At which biaxial strain in the (001) plane does the density of ZnS (zinc blende) come to 4.210 g/cm³, within 0.005 g/cm³? This is determined with PBEsol+D3 in SIESTA 5.4.2. The accessible settings are limited to -1, 0, +1 and +2 %.

A first run at 0 % gives 4.243 g/cm³. The current value is too high, and stretching a crystal usually lowers its density. Accordingly, +2 % is tried next and yields 4.185 g/cm³. A straight line through the last two runs reaches the target at about +1.1 %. The nearest available setting, +1 %, gives 4.212 g/cm³. The result matches the target of 4.210 g/cm³ within tolerance, and no further runs are needed.

Below, each run is listed in the order in which it was carried out.

| strain (%) | density (g/cm³) |
|---|---|
| 0 | 4.243 |
| 2 | 4.185 |
| 1 | 4.212 |